How the biaxial strain in the (0001) plane changes the minimum direct gap of W3MoSe4S4 (P3m1)

The target is a minimum direct gap of 1.474 eV for W3MoSe4S4 (P3m1). A deviation of up to 0.020 eV is acceptable. We change the biaxial strain in the (0001) plane and calculate with GLLB-SC in GPAW 26.7.0. Keep in mind how the structures were prepared. They were relaxed earlier with PBE+D3(BJ). Only the following settings can be chosen for a run: -3, -2, -1 and 0 %.

Our starting point is 0 %. There the calculation gives 1.294 eV. A result that is too low at the outermost setting leaves only one direction open. The subsequent run therefore used -1 %, for which the value was 1.483 eV. This is within the tolerance. So the search stops here.